Goal: find a crystal among 8 oxygen-doped crystals that contain nitrogen with a change in volume per atom of 1.2 % ± 0.1 %. Each candidate gets its own r2SCAN run in VASP. We already have the distance to the site's neighbours for all candidates from earlier calculations:

| candidate | crystal structure | defect | mean distance to neighbours (Å) |
|---|---|---|---|
| Sc3InN4 | Pmmm | O-doped, cell of 32 atoms | 2.35 |
| Ca3LiMgB3N6 | R-3m | O-doped, cell of 28 atoms | 1.35 |
| Ga2PN | P3m1 | O-doped, cell of 32 atoms | 2.15 |
| Si3Sn3N8 | P-6 | O-doped, cell of 28 atoms | 1.81 |
| CaN2 | I4/mmm | O-doped, cell of 24 atoms | 1.51 |
| Si3N4 | P31c | O-doped, cell of 28 atoms | 1.80 |
| HfTi3N2 | Amm2 | O-doped, cell of 24 atoms | 2.12 |
| Hf2CN | R-3m | O-doped, cell of 28 atoms | 2.36 |

Among oxygen-doped crystals that contain nitrogen, a larger distance to the site's neighbours has mostly gone with a smaller change in volume per atom in earlier results, so the search uses that as a guide.

Starting with O-doped CaN2, the calculated change in volume per atom is 1.9 %. Too high. Going to a larger distance to the site's neighbours, I picked O-doped Si3Sn3N8 (1.81 Å), which gives 1.2 %. This result fits, so this crystal is the answer and the search ends.